At what biaxial strain in the (001) plane does the in-plane stress of TiO2 (I4_1/amd) come to -2.9 GPa, within 0.6 GPa? To find out, calculations were run with Buckingham in LAMMPS. Calculations are available only at the settings -1.5, -0.75, +0.75 and +1.5 %.

At +1.5 %, the first calculation yields 6.1 GPa. At this stage the value was too high. It is known that more stretching needs more tensile stress. The search therefore turned to +0.75 %, and the result was 3.1 GPa. A linear estimate from the last two results places the target near -0.75 %. The closest setting that can be used is -0.75 %, and it yields -3.3 GPa. Since this value is within the tolerance of the target value, no further runs are needed.